Which of these 14 crystals that contain aluminium comes to a volume per atom of 8.180 Å³, within 0.600 Å³? Each is calculated in turn with WC using GPAW.

For every candidate, the mean atomic mass is known in advance:

| candidate | mean atomic mass (u) |
|---|---|
| AlIn2Sb3 (P3m1) | 103.7 |
| AlAs (rock salt) | 51.0 |
| Al2TeS2 (I4_1md) | 49.1 |
| TaAlFe2 (Heusler) | 79.9 |
| AlP (zinc blende) | 29.0 |
| Al3Ga3Sb2As3P (P31m) | 65.8 |
| AlBN2 (P3m1) | 16.5 |
| Al2Ga3InN6 (P-4m2) | 38.5 |
| AlGaB2P4 (P-42m) | 30.3 |
| Y6AlPbC2 (P4/mmm) | 79.2 |
| ScAlO3 (R3c) | 24.0 |
| AlP (wurtzite) | 29.0 |
| AlGaPN (I2_12_12_1) | 35.4 |
| AlFe3 (Fm-3m) | 48.6 |

For crystals that contain aluminium, previous calculations show a trend: the mean atomic mass and the volume per atom mostly rise together. A higher mean atomic mass therefore suggests a larger volume per atom.

Starting with ScAlO3, we obtain a volume per atom of 9.802 Å³. This is too high, so a crystal with a lower mean atomic mass is next: AlBN2, with 16.5 u. It gives 8.245 Å³. The search stops here, since this crystal meets the requirement. It took two runs.